At which strain along [100] under uniaxial stress would the minimum direct gap of AlInSbP (Pmm2) come to 0.37 eV, within 0.01 eV? This was determined by PBEsol calculations in GPAW. The workflow allowed runs at 0, +0.75, +1.5 and +2.25 % and at no other settings.

Starting at +2.25 %, the calculated value was 0.46 eV. A value that was too high came from the first run, which had used the setting at the end of the range. The search therefore continued with +1.5 % on the only side left, and this run gave 0.41 eV.

Following a straight line through the last two points, the target was expected at about +0.90 %. The next run, at +0.75 %, gave 0.37 eV. The result lay close enough to the target of 0.37 eV, so the search stopped here.